A formation energy of -1.3591 eV/atom, within 0.1000 eV/atom, is wanted from one of 12 crystals of space group I4mm. Calculations with SCAN in VASP 6.6.1 test the candidates one after another.

From earlier calculations, the candidates have these mean nearest-neighbour distances:

```json
[
  {"candidate": "LaYMgO4", "mean nearest-neighbour distance (Å)": 2.0686},
  {"candidate": "SrMg2AlIn", "mean nearest-neighbour distance (Å)": 2.9235},
  {"candidate": "LaLuMgO4", "mean nearest-neighbour distance (Å)": 2.0438},
  {"candidate": "SrMg2ZnIn", "mean nearest-neighbour distance (Å)": 2.8904},
  {"candidate": "ScAlGaN3", "mean nearest-neighbour distance (Å)": 2.0239},
  {"candidate": "SrMg2InSn", "mean nearest-neighbour distance (Å)": 3.0060},
  {"candidate": "YScInN3", "mean nearest-neighbour distance (Å)": 2.2678},
  {"candidate": "LaMgAlO4", "mean nearest-neighbour distance (Å)": 1.8719},
  {"candidate": "ZrHfCrN3", "mean nearest-neighbour distance (Å)": 2.1197},
  {"candidate": "SrMg2InGe", "mean nearest-neighbour distance (Å)": 2.8800},
  {"candidate": "LaMgScO4", "mean nearest-neighbour distance (Å)": 1.9782},
  {"candidate": "HfTiCrN3", "mean nearest-neighbour distance (Å)": 2.0614}
]
```

Earlier results on crystals of space group I4mm show mean nearest-neighbour distance and formation energy rising together in most cases. So a larger mean nearest-neighbour distance points to a higher formation energy.

First comes SrMg2InGe, with a result of -0.4892 eV/atom. We need to come down, so we choose YScInN3, whose mean nearest-neighbour distance is smaller, at 2.2678 Å. This gives -1.3379 eV/atom. So YScInN3 is the answer, with -1.3379 eV/atom. In total, two runs were needed.